To find a crystal with an ionisation energy of 4.966 eV, within 0.050 eV, among 8 films with (11-20) faces, we calculate the ionisation energy of the candidates one by one, with rVV10 in Quantum ESPRESSO. Before these calculations, the structures had been relaxed with a different method, PBEsol. Before choosing, we list the band gap of each candidate, which earlier calculations have already provided.

\begin{tabular}{lrrr}
\hline
candidate & crystal structure & film & band gap (eV) \\
\hline
Al2CS(11-20) & R3m & 6.9 Å & 1.2 \\
Ga2SbAs(11-20) & R3m & 8.3 Å & 0.7 \\
B2PN(11-20) & R3m & 8.7 Å & 0.3 \\
MgSe(11-20) & wurtzite & 10.5 Å & 2.7 \\
HgCdTe2(11-20) & R3m & 9.2 Å & 0.8 \\
Cd2SeS(11-20) & P3m1 & 8.4 Å & 1.6 \\
LiCuBrCl(11-20) & P3m1 & 15.5 Å & 1.8 \\
SnPbSeS(11-20) & R3m & 10.5 Å & 0.4 \\
\hline
\end{tabular}

In earlier results for films with (11-20) faces, the band gap and the ionisation energy mostly rise together: a larger band gap tends to come with a higher ionisation energy. This informs which candidate we take.

1. The first candidate is Cd2SeS(11-20), and its ionisation energy comes out as 6.041 eV.
2. We are above the target, so we move to a smaller band gap and take B2PN(11-20) (0.3 eV). The result is 4.962 eV.

B2PN(11-20) meets the target with 4.962 eV, after two runs.